The aim is to find, among 12 crystals that contain magnesium, a crystal whose transverse speed of sound is 1.794 km/s to within 0.090 km/s. Candidates were calculated one after another using SevenNet-0 in SevenNet. The known mean atomic masses of the candidates are as follows.

| candidate | structure | mean atomic mass (u) |
|---|---|---|
| MgZn2CdO4 | P3m1 | 41.43 |
| MgGeO3 | Pnma | 28.99 |
| MgTe | zinc blende | 75.95 |
| LiMgAlF6 | P-31c | 19.14 |
| MgCd3Te2Se2 | P3m1 | 96.83 |
| MgGeO2 | R-3m | 32.23 |
| Mg4SiGeO8 | P3m1 | 23.28 |
| CaMg2Sn2S5 | I4/mmm | 48.64 |
| MgHfCdGeO6 | R3 | 48.38 |
| MgAg | R-3m | 66.09 |
| MgZnSe2 | P4/mmm | 61.91 |
| MgAlGa3CdO8 | R3m | 35.78 |

Among crystals that contain magnesium, a higher mean atomic mass has in earlier results mostly gone together with a lower transverse speed of sound, and the search makes use of this. The value obtained for MgAlGa3CdO8, the starting candidate, is 3.302 km/s. The next candidate is MgTe, selected for its higher mean atomic mass of 75.95 u, since the previous value was too high. Its result is 1.807 km/s. This is the crystal that was looked for, and the search concludes after two runs.